Target: a Fermi velocity of 7.58 ×10⁵ m/s for Li3Ag (Fm-3m), within 0.01 ×10⁵ m/s. Variable: biaxial strain in the (001) plane. Method: LDA in FLEUR. Structures: relaxed first with PBEsol, a separate method. The calculations can be done at 0, +0.8, +1.6 and +2.4 % and at no other setting.

Start at 0 %. Result: 7.32 ×10⁵ m/s. The first run used a setting at one end of the range. Its result was too low. Only settings on one side remain. The next run uses +1.6 % and gives 7.43 ×10⁵ m/s. Not far enough yet. Continuing in the same direction, the run at +2.4 % gives 7.58 ×10⁵ m/s. The result is close enough to the target 7.58 ×10⁵ m/s. No further run is needed.

Below is every run from the text above, in the order of calculation.

```
strain (%)  mean Fermi velocity (×10⁵ m/s)
0                                     7.32
1.6                                   7.43
2.4                                   7.58
```